Sought: the pressure at which the elastic constant C44 of AlRh (CsCl type) reaches 119.0 GPa, within 0.7 GPa. This is answered by calculations with PET-OMAD-S in UPET 0.3.1. Only the settings 0, 1.5, 3 and 6 GPa can be used for runs.

The first run is made at 0 GPa. Result: 112.7 GPa. The result from the first run, made at one end of the settings, is too low. The search is thus confined to one side, and 1.5 GPa follows. The value obtained is 116.0 GPa.

A straight line through the last two runs reaches the target at about 2.9 GPa. The nearest available setting, 3 GPa, gives 119.3 GPa. With this, the target of 119.0 GPa is matched within the tolerance. The search ends here.